The question is at which pressure the minimum direct gap of Sr3Hf2SnO9 (P4/mmm) reaches 3.269 eV, to within 0.020 eV. We answer it by calculation with PBE in VASP. We should keep in mind that runs can only be made at the following settings: 0, 2.5, 5 and 7.5 GPa.

The first calculation is done at 5 GPa. It gives 3.433 eV. The result lies above the target, and one run alone does not tell us the direction. At 7.5 GPa we get 3.576 eV. Treating the last two runs as lying on a straight line, the target falls at about 2.1 GPa. At 2.5 GPa, the nearest available setting, we find 3.282 eV. This is within the tolerance, and the search is complete after three runs.